Search among 11 crystals that contain gallium for one with a volume per atom of 26.62 Å³, with a tolerance of 0.80 Å³. The volume per atom of each candidate is calculated in turn, with vdW-DF-cx in VASP. Already available for every candidate is the mean atomic mass, listed here.

| candidate | mean atomic mass (u) |
|---|---|
| AlGaNi2 (Heusler) | 53.52 |
| GaInTe2 (P6_3mc) | 109.94 |
| AlGaTlP3 (P3m1) | 65.67 |
| VGaPb2O6 (P4/mmm) | 63.11 |
| AlGa2InSe4 (P3m1) | 74.64 |
| GaAlN2 (P3m1) | 31.18 |
| AlGa2InTe4 (P3m1) | 98.96 |
| GaInS2 (P6_3mc) | 62.17 |
| YGaN2 (P3m1) | 46.66 |
| GaInSe2 (P6_3mc) | 85.62 |
| GaAs (zinc blende) | 72.32 |

Earlier results for crystals that contain gallium show that those with a higher mean atomic mass mostly have a larger volume per atom. This guides the choice among the candidates.

1. For AlGa2InTe4, the first candidate, the calculated volume per atom is 31.42 Å³.
2. Too high. Next is GaInSe2, which has a lower mean atomic mass (85.62 u), giving 26.82 Å³.

This is the crystal we were looking for, so the search stops here.